Finding the pressure at which ZnCdTe2 (P-4m2) reaches a target volume per atom

For ZnCdTe2 (P-4m2), the aim is to find the pressure at which the volume per atom comes to 29.7 Å³, within 0.1 Å³, using r2SCAN calculations in GPAW 26.7.0. Within this work, runs are possible at 0, 1.5, 3 and 4.5 GPa and at no other settings.

At 0 GPa, the first run yields 31.5 Å³. It is known that pressure lowers the volume per atom. With the present value too high, the next run therefore uses 3 GPa, which yields 29.7 Å³. This is within the tolerance, so the search ends here.